I wanted to find the biaxial strain in the (001) plane at which Co3Pd2 (R-3m) has a volume per atom of 12.439 Å³, give or take 0.020 Å³, and used PBEsol in VASP to get there. For this I'm restricted to runs at -0.8, 0, +0.8 and +1.6 %.

My first run was at 0 %, which gives 12.296 Å³. The current value is too low. I went to +1.6 % because stretching a crystal usually gives it more volume, and that run returned 12.564 Å³. Fitting a straight line to the last two points puts the target near +0.85 %, so I ran the closest available setting, +0.8 %, and got 12.431 Å³. That is within the tolerance, so I stopped there.